We want to find the pressure that brings the lattice parameter b of HfSi2N4 (Cc) to 9.5433 Å, within 0.0060 Å. The lattice parameter b is calculated with PBEsol, using VASP. Runs are possible at 0, 2, 4 and 6 GPa and at no other setting.

At 0 GPa, the first calculation gives 9.5905 Å. With the result too high, the choice of the next setting follows from the fact that pressure usually shortens the lattice parameters. Running 4 GPa gives 9.5258 Å.

A linear estimate from the last two runs puts the target at about 2.9 GPa. We run the nearest available setting, 2 GPa, and get 9.5574 Å. The search ends without a setting inside the tolerance. Settings 2 GPa and 4 GPa are neighbours, and their results bracket 9.5433 Å without either falling within range. Of the two, 2 GPa comes closest with 9.5574 Å. Interpolating linearly between them puts the target at about 2.9 GPa.